To find a minimum direct gap of 4.593 eV, within 0.060 eV, among 9 crystals of space group R3 that contain oxygen, I ran TPSS calculations in VASP for one candidate after another. The geometries used here come from an earlier relaxation with PBE. The candidates and their known mean atomic masses are as follows.

```
candidate  mean atomic mass (u)
Hf2AgSbO6                 68.26
HfZn2SnO6                 52.40
ScAl2GaO6                 26.46
Li2TaPO6                  32.18
HfZn2GeO6                 47.79
HfZn2SiO6                 43.33
HfZn2PbO6                 61.24
Li2TaVO6                  34.18
Li2TaSbO6                 41.26
```

The choice of the next candidate is guided by earlier results for crystals of space group R3 that contain oxygen, in which a higher mean atomic mass mostly coincided with a smaller minimum direct gap. The first candidate is HfZn2SnO6, with a calculated minimum direct gap of 2.600 eV. The value is too low. Moving to a lower mean atomic mass, the next candidate was ScAl2GaO6, with 26.46 u, and it gave 4.629 eV. With this result, the crystal sought has been found, after two runs.